This page records a search among 15 crystals that contain sulfur for a minimum direct gap of 2.563 eV, within 0.090 eV. Each candidate is calculated in turn with PBE in VASP 6.6.1.

From earlier calculations, the following values of formation energy are available for the candidates:

| candidate | structure | formation energy (eV/atom) |
|---|---|---|
| GeSnS2 | R3m | -0.2956 |
| Pb3SeS2 | Imm2 | -0.5453 |
| Cu2Ag2SO | Cmm2 | -0.2005 |
| Mg3PbS4 | R3m | -1.1229 |
| K5LiS3 | P-62m | -0.9801 |
| Mg4Se3S | R3m | -1.2880 |
| Li4SnS3O | Cmc2_1 | -1.2208 |
| Zn3HgS4 | Cm | -0.6070 |
| BeAl2P2S | P-6m2 | -0.3076 |
| CsRbGa2S4 | C2 | -1.0420 |
| LaLuSO2 | P3m1 | -2.7784 |
| Mg2Cd6Se5S3 | Cm | -0.7893 |
| Zn3GeTeSe2S | Pm | -0.4623 |
| NaCu3SO | R3m | -0.5209 |
| Zn4HgS5 | I-4m2 | -0.6556 |

Among crystals that contain sulfur, a higher formation energy has mostly been found together with a smaller minimum direct gap in earlier results. The choice of the next candidate was guided by this. First, K5LiS3 is tried, giving 1.662 eV. Since the value is too low, a lower formation energy is looked for. Mg4Se3S (-1.2880 eV/atom) is chosen and gives 2.570 eV. This crystal is therefore the one that was sought, and the search ends after two runs.